# The hunt through sheets that contain chlorine for a given electron affinity

Among 9 sheets that contain chlorine, we look for one whose electron affinity is 4.387 eV, give or take 0.070 eV, using LDA in Quantum ESPRESSO 7.5 to calculate one candidate after another. All geometries had first been relaxed with PBE+D3(BJ), a different method from the one used here.

Each candidate's band gap has been calculated before. The values are as follows.

```
candidate          form  band gap (eV)
AlClO          3 layers          5.514
HfNCl          2 layers          2.142
ZrHfN2Cl2  single layer          2.060
PdPtCl4        2 layers          1.019
CdCl2      single layer          3.691
HfCdCl6    single layer          3.515
CaMgCl4        2 layers          5.016
YScCl6     single layer          4.009
ZrNCl          2 layers          1.791
```

Within sheets that contain chlorine, earlier results link a larger band gap to a smaller electron affinity in most cases. That link steers the choice.

1. We begin with PdPtCl4. Its electron affinity comes out as 5.509 eV.
2. Since the result is too high, the search turns to HfCdCl6, whose band gap is larger at 3.515 eV. Its result is 4.615 eV.
3. If the last two results are joined by a straight line, the target falls at a band gap of roughly 4.152 eV. Of the remaining crystals, YScCl6 (4.009 eV) is nearest, and it yields 4.387 eV.

That is close enough to the target to end the search, after three runs, with this crystal.